Using VASP with r2SCAN, we search for the biaxial strain in the (0001) plane at which Cd2TeSe (P3m1) reaches a density of 5.40 g/cm³, within 0.01 g/cm³. Calculations are available only at the following settings: -1.5, 0, +1.5 and +3 %.

Our starting point is 0 %, which gives 5.59 g/cm³.

The value so far is too high. Since stretching a crystal usually lowers its density, the next setting should lie on the side this indicates, so we try +1.5 %. It gives 5.49 g/cm³.

A linear estimate from the last two runs puts the target at about +2.9 %. The nearest setting we can use is +3 %, and it gives 5.40 g/cm³.

With this, the target of 5.40 g/cm³ is met within the tolerance, and the search is complete.